At which shear strain between [001] and [110] does the mean nearest-neighbour distance of K2Te (antifluorite) come to 3.531 Å, within 0.003 Å? I answered this with calculations using PBE in VASP 6.6.1. Only 0, +1.8, +3.6 and +5.4 % can be used as settings.

The first run, at +5.4 %, gives 3.513 Å. The value from the first run, taken at an end of the range, was too low. The settings left to try all lie on the same side of it. Of these, +3.6 % is next, with a result of 3.530 Å. This is within the tolerance of the target, so I stopped the search here.